**Searching among crystals that contain platinum for a wanted density**

Using r2SCAN+rVV10 in VASP 6.6.1, we calculate the density of 12 crystals that contain platinum one by one until a value of 8.3 g/cm³, within 0.5 g/cm³, turns up.

The mean atomic mass of each candidate is already known and listed below:

\begin{tabular}{lrr}
\hline
candidate & structure & mean atomic mass (u) \\
\hline
PtSi & wurtzite & 112 \\
PtSnSe2S2 & Pm & 89 \\
TiCu4Pt & F-43m & 83 \\
Nb2Al3Pt & P6\_3/mmc & 77 \\
TaPt & CsCl type & 188 \\
CoPt3Si3Ge & Pm & 100 \\
HfPtSe2S2 & P3m1 & 99 \\
HfPtS4 & P-3m1 & 84 \\
PdPt3S4 & Fmmm & 102 \\
AlPt & CsCl type & 111 \\
Pt2MoTe3Se3 & P3m1 & 123 \\
NiPt3 & Cu3Au type & 161 \\
\hline
\end{tabular}

Earlier results for crystals that contain platinum point to a trend. A higher mean atomic mass mostly comes with a higher density, so we pick candidates accordingly.

1. The first candidate is AlPt, with a density of 12.9 g/cm³.
2. The last value is too high. A lower mean atomic mass points to Nb2Al3Pt, at 77 u, which gives 8.2 g/cm³.

At 8.2 g/cm³, the result for Nb2Al3Pt meets the target of 8.3 g/cm³. In total we needed two runs.